Goal: among 10 crystals that contain tellurium, find one whose maximum zone-centre phonon frequency without LO shift is 369.13 cm⁻¹, allowing 7.00 cm⁻¹ either way. We run AM05 in SIESTA 5.4.2 for one candidate at a time. For each candidate, the mean nearest-neighbour distance is already known from earlier calculations:

| candidate | structure | mean nearest-neighbour distance (Å) |
|---|---|---|
| Mg2GaAgTe4 | I-42m | 2.703 |
| Sn3Te2Se | P-3m1 | 3.094 |
| RuTe2 | Pa-3 | 2.652 |
| MgHg2Te3 | P3m1 | 2.841 |
| PbTe | NiAs type | 3.265 |
| HgTe | zinc blende | 2.861 |
| Mg2TeSe | R3m | 2.657 |
| AlCuTe2 | R3m | 2.577 |
| NaLiHgTe2 | P-4m2 | 2.896 |
| Na2Cd3Te4 | P-43m | 2.893 |

For crystals that contain tellurium, earlier results suggest that the mean nearest-neighbour distance and the maximum zone-centre phonon frequency without LO shift tend to move in opposite directions: a larger mean nearest-neighbour distance mostly means a lower maximum zone-centre phonon frequency without LO shift. That guides which candidate to try.

Starting with Mg2TeSe, we get 295.12 cm⁻¹.

The result is below the target, so we move to a smaller mean nearest-neighbour distance and try AlCuTe2, at 2.577 Å. It gives 367.84 cm⁻¹.

So this crystal matches within the tolerance, and the search stops here.